For ZnS (zinc blende) I looked for the share of Zn replaced by Cu that gives a lattice parameter a of 5.3262 Å, accepting a deviation of up to 0.0030 Å. The calculations were done with PBEsol in the unnamed plane-wave code. Runs are available only at 0, 6.25, 12.5 and 25 %.

My first setting was 25 %, which gives 5.2990 Å.

I began at one end of the available settings. The value was too low, so the only settings left to try were on one side, and I continued with 6.25 %. It gave 5.3411 Å.

A linear estimate from the last two points puts the target near 12.9 %. I ran the closest setting, 12.5 %, and got 5.3261 Å.

This is close enough to the target of 5.3262 Å, and the search ends after three runs.